I looked for the strain along [001] under uniaxial stress at which ScInCu2O4 (C2/m) has a volume per atom of 13.19 Å³, within 0.01 Å³. The runs used PBEsol in VASP. We can only run it at -1.5, -0.75, 0, +0.75 and +1.5 %.

The first run, at +1.5 %, gave 13.29 Å³. The value so far is too high. We know that stretching a crystal usually gives it more volume. So I tried 0 % next. It gives 13.19 Å³. This lies within the tolerance of the target. The search took two runs.